**Screening films with (010) faces for a target electron affinity**

Target: an electron affinity of 3.45 eV, within 0.09 eV, among 17 films with (010) faces. Each candidate is calculated separately with PBE in VASP 6.6.1.

We already have the band gap for all candidates from earlier calculations:

```
candidate,crystal structure,film,band gap (eV)
YIn2N3(010),Immm,9.7 Å,0.345
Na2S(010),Pnma,10.8 Å,1.809
GaIn2SbAs2(010),Imm2,6.5 Å,0.317
Sc3Al2N5(010),Immm,6.6 Å,0.794
SiGeSn(010),Cm,"6.3 Å, H-capped",1.364
HfSiO4(010),Cmmm,6.6 Å,2.134
BaF2(010),Pnma,4.1 Å,6.175
ZnCdHgTe3(010),Imm2,9.2 Å,1.062
LaInCu2O4(010),C2/m,9.1 Å,1.208
Zn2Cd3Se3S2(010),Cm,8.3 Å,1.645
MgWO4(010),P2/c,17.3 Å,3.416
SiGe2C3(010),Cm,6.4 Å,0.281
Ga2InN3(010),Cm,15.0 Å,0.712
In4As2PN(010),Cm,10.3 Å,0.489
Ga3Sb2As(010),Imm2,12.9 Å,0.317
ScAlN2(010),Cm,5.1 Å,1.949
ScTaO4(010),C2/c,10.8 Å,3.626
```

For films with (010) faces, previous results show the electron affinity is mostly smaller where the band gap is larger. We use this to pick the next candidate.

First candidate: ScAlN2(010). Its electron affinity comes out at 2.41 eV.

Too low. Going to a smaller band gap, I picked GaIn2SbAs2(010) (0.317 eV), which gives 4.20 eV.

A straight line through the last two results puts the target at a band gap of about 1.001 eV. Among the remaining candidates, ZnCdHgTe3(010) comes nearest, at 1.062 eV. It gives 4.07 eV.

The result is above the target, so the next candidate should have a larger band gap. Na2S(010) has 1.809 eV and comes out at 2.31 eV.

A linear estimate from the two most recent results suggests a band gap of approximately 1.325 eV. The nearest remaining candidate is SiGeSn(010), with 1.364 eV, which yields 3.40 eV.

This result fits, so this crystal is the answer and the search ends.